### Density of states near the Fermi level among crystals of space group Cmmm

Target: density of states near the Fermi level of 0.344 states/eV per atom, tolerance 0.007 states/eV per atom, among 10 crystals of space group Cmmm. Density of states near the Fermi level is computed per candidate, using RPBE in GPAW 26.7.0. Before this step, each structure was relaxed with PBEsol. Candidates with their known mean atomic mass:

| candidate | mean atomic mass (u) |
|---|---|
| Ta2S5 | 74.60 |
| Co2RhRu | 80.46 |
| NbMo5 | 95.44 |
| TiTaSe4 | 90.78 |
| WMo | 139.90 |
| TiTaO4 | 48.80 |
| Ti2GeO | 46.09 |
| TiIrO4 | 50.68 |
| TiTaS4 | 59.51 |
| HfTiSi2 | 70.63 |

Guide for the selection: in earlier results for crystals of space group Cmmm, mean atomic masses and densities of states near the Fermi level mostly rise together.

Run 1, TiTaS4: 0.485 states/eV per atom. This is too high, so a crystal with a lower mean atomic mass comes next: TiTaO4, whose mean atomic mass is 48.80 u. It gives 0.520 states/eV per atom. TiTaO4 moves away from the target despite its mean atomic mass. The rule of thumb is only rough. Result too high. Next candidate Ti2GeO, mean atomic mass 46.09 u, lower than before. Result 0.349 states/eV per atom. This crystal is the one the search was looking for.